## Memo: biaxial strain in the (0001) plane needed to reach a target mean nearest-neighbour distance for Si5Ge3 (P3m1)

Question: at which biaxial strain in the (0001) plane does the mean nearest-neighbour distance of Si5Ge3 (P3m1) reach 2.450 Å, within 0.002 Å? Calculations with GFN1-xTB in tblite are used to answer it. Runs are available only at -3, -2, -1 and 0 %.

Run 1 was made at −2 % and gave 2.423 Å. At this stage the value is too low. Given that stretching a crystal usually moves its atoms apart, −1 % is the setting to try. It returns 2.437 Å.

Drawing a straight line through the last two results puts the target near −0.1 %. At 0 %, the nearest setting available, the result is 2.449 Å. That is within tolerance of the target, so the search stops here.